Which of these 9 crystals of the Cu3Au type has a minimum optical phonon frequency of 92.53 cm⁻¹, give or take 3.00 cm⁻¹? We work through them one by one with PBEsol runs in Quantum ESPRESSO. Below is the bulk modulus per candidate, as found in earlier calculations.

<table>
<tr><th>candidate</th><th>bulk modulus (GPa)</th></tr>
<tr><td>Ag3Sn</td><td>105.67</td></tr>
<tr><td>Al3Rh</td><td>147.41</td></tr>
<tr><td>InCd3</td><td>57.44</td></tr>
<tr><td>Mg3Pd</td><td>67.31</td></tr>
<tr><td>Pt3Sn</td><td>233.33</td></tr>
<tr><td>HfRh3</td><td>248.70</td></tr>
<tr><td>ZrRh3</td><td>239.60</td></tr>
<tr><td>TaRh3</td><td>294.80</td></tr>
<tr><td>TiRh3</td><td>261.10</td></tr>
</table>

Earlier work on crystals of the Cu3Au type suggests a rule of thumb: where the bulk modulus is higher, the minimum optical phonon frequency is mostly higher too. We follow it here.

Starting with TiRh3: 171.75 cm⁻¹. The last result is above the target, so the search moves to a lower bulk modulus. InCd3, with 57.44 GPa, gives 61.60 cm⁻¹. Linear estimate: a bulk modulus of about 114.63 GPa. The nearest remaining candidate is Ag3Sn at 105.67 GPa, which gives 91.99 cm⁻¹. That matches 92.53 cm⁻¹ within the tolerance, so this is our crystal.